**Tuning SiGe (zinc blende) to a chosen lattice parameter a by varying the share of Ge replaced by Sn**

For SiGe (zinc blende), we look for the share of Ge replaced by Sn at which the lattice parameter a comes to 5.7345 Å within 0.0200 Å. All runs use r2SCAN and are done in the unnamed code. Runs can be done at 0, 25, 50, 75 and 100 %, but not at any setting in between or beyond.

At 25 %, the first result is 5.6670 Å. That is too low, and one run does not show which way to go, so a second run is made at 0 %. It gives 5.5457 Å. A straight line through the last two runs reaches the target at about 39 %. The nearest available setting is 50 %, which gives 5.7850 Å. The target of 5.7345 Å sits between the results of two neighbouring settings, 25 % and 50 %, but neither result is close enough. 50 % is the nearer of the two, with 5.7850 Å. Joining the two results with a straight line gives an estimate of about 39 %.